## Selection of a crystal with a required volume per atom from crystals of space group C2/c that contain oxygen

The aim is to identify, among 16 crystals of space group C2/c that contain oxygen, one whose volume per atom equals 16.8 Å³ within 0.4 Å³. Each candidate is calculated separately in MACE using MACE-MPA-0. The values of the mean atomic mass, known beforehand for all candidates, are given in the table below.

```
candidate  mean atomic mass (u)
CsBiO2                    93.47
Li2HfO3                   40.06
Ga2Si2O7                  27.96
ScAlO3                    23.99
Al2Si2O7                  20.19
Li2TiO3                   18.29
NbAg3O4                   60.06
Na4B2O5                   17.60
LaNbO4                    49.30
Nb2O5                     37.97
Zr3HfO8                   48.35
K2SiO3                    25.71
AuO                      106.48
Sc2GeO5                   30.32
MgP2O6                    20.25
K2GeO3                    33.14
```

In earlier results for crystals of space group C2/c that contain oxygen, those with a higher mean atomic mass have, for the most part, a larger volume per atom. The selection of candidates takes this into account.

Sc2GeO5 is taken as the starting candidate, and its volume per atom is found to be 13.0 Å³. Too low. The search turns to LaNbO4, whose mean atomic mass of 49.30 u is higher, and finds 14.4 Å³. This lies below the target. With its higher mean atomic mass of 60.06 u, NbAg3O4 is calculated next and gives 16.7 Å³. The result is within the tolerance, and the search ends with this crystal.